Which of the crystals that contain lithium has the desired volume per atom?

Calculations with PBE in VASP are used to identify which of 13 crystals that contain lithium reaches a volume per atom of 19.06 Å³, within 0.70 Å³. The candidates are treated one at a time.

The table below gives the known mean atomic mass of every candidate.

| candidate | structure | mean atomic mass (u) |
|---|---|---|
| Li5TaSe5 | C2/m | 56 |
| LiAlIr4O8 | F-43m | 66 |
| LiMgAlF6 | P-31c | 19 |
| LiMn2Ge3 | I4_1/amd | 56 |
| LiInTeSe | P3m1 | 82 |
| NaLiBi2F12 | R-3m | 42 |
| CsLiS | P6_3/mmc | 57 |
| Li2Zn | R3m | 26 |
| LiInTeO | Pmm2 | 66 |
| Cs2LiSbI4Br2 | Pm | 106 |
| KLiNbBiO6 | R3 | 44 |
| LiSb2 | Pa-3 | 83 |
| Li4SeS | P4/mmm | 23 |

Earlier results for crystals that contain lithium show that those with a higher mean atomic mass mostly also have a larger volume per atom, and this guides the choice among the candidates.

The first candidate is LiInTeO, whose volume per atom comes out as 22.04 Å³. With the value above the target, CsLiS is chosen for its lower mean atomic mass of 57 u. Its result is 28.26 Å³. Contrary to expectation, CsLiS lies further from the target. The mean atomic mass alone does not decide the outcome, and the search goes on. With the value above the target, Li2Zn is chosen for its lower mean atomic mass of 26 u. Its result is 16.53 Å³. Linear estimation gives a mean atomic mass of about 33 u for the target. Among the candidates left, NaLiBi2F12 lies nearest at 42 u, and its result is 18.81 Å³. This crystal is therefore the one sought, and the search ends here.